**Crystals that contain oxygen screened for a prescribed minimum direct gap**

A minimum direct gap of 9.9 eV, within 0.2 eV, is the target of this search among 9 crystals that contain oxygen. For each candidate, the minimum direct gap is obtained from a separate GLLB-SC calculation in GPAW. The geometries are those obtained from an earlier relaxation with PBEsol.

The candidates are listed below together with their mean atomic mass, which is known beforehand.

```
candidate  structure  mean atomic mass (u)
HfTiO4        Pmc2_1                 48.39
ScAuO2      P6_3/mmc                 68.48
ZnGa2O4       spinel                 38.40
Sc2TiSiO7         Cm                 25.26
AlPO4         P3_121                 20.33
ScGaO3      P6_3/mmc                 32.54
MgZnO2           R3m                 30.42
ZrSiO4        I4_1/a                 30.55
SiO2              Cc                 20.03
```

In earlier results for crystals that contain oxygen, the minimum direct gap is mostly smaller when the mean atomic mass is higher. The selection of candidates is based on this.

The calculation of ScGaO3 is carried out first and gives 5.5 eV. This result is below the target, so a crystal with a lower mean atomic mass is taken next: SiO2, whose mean atomic mass is 20.03 u. It gives 10.0 eV. The target is thereby met within the tolerance, and this crystal is taken as the one looked for.